## Finding the biaxial strain in the (0001) plane that gives GeO2 (P3_121) the wanted strain normal to the plane

Using SG4 in VASP, I vary the biaxial strain in the (0001) plane until the strain normal to the plane of GeO2 (P3_121) is 0.94 % to within 0.10 %. My runs have to be done at one of -3, -1.5, +1.5 and +3 %.

First setting tried: +1.5 %. Result: -0.65 %. Result is too low. From physics, a crystal that is stretched in a plane usually gets thinner across it. Next I ran -3 %, and it gave 1.30 %. The linear estimate from the last two runs is about -2.2 %. I used -1.5 %, the closest setting, and got 0.66 %. The search ends here. 0.94 % lies between what -3 % and -1.5 % give, and there is nothing available between them. Both results are outside tolerance. Closest: -1.5 %, 0.66 %. Linear estimate for the target: about -2.2 %.